Target: a transverse speed of sound of 3.15 km/s ± 0.20 km/s, among 11 elemental crystals. Each transverse speed of sound is calculated individually with MACE-MPA-0 in MACE. For each candidate, the mean nearest-neighbour distance is already known from previous calculations:

```
candidate  structure  mean nearest-neighbour distance (Å)
Li               hcp                                 3.04
Li              R-3m                                 3.04
Al          P6_3/mmc                                 2.84
Au               fcc                                 2.95
Si          P6_3/mmc                                 2.37
Ru               hcp                                 2.67
Au               hcp                                 2.94
Sn               hcp                                 3.37
Be               hcp                                 2.20
Cr               bcc                                 2.48
Os               hcp                                 2.69
```

In earlier results for elemental crystals, the transverse speed of sound is mostly lower where the mean nearest-neighbour distance is larger. The search relies on this within these crystals.

The first candidate is Cr, with a transverse speed of sound of 4.31 km/s. Since the value is too high, we choose Ru, whose mean nearest-neighbour distance is larger at 2.67 Å. The result is 4.22 km/s. Too high. The next candidate, Al, has a larger mean nearest-neighbour distance of 2.84 Å and gives 3.03 km/s. With this result, the sought crystal is found and the search is complete.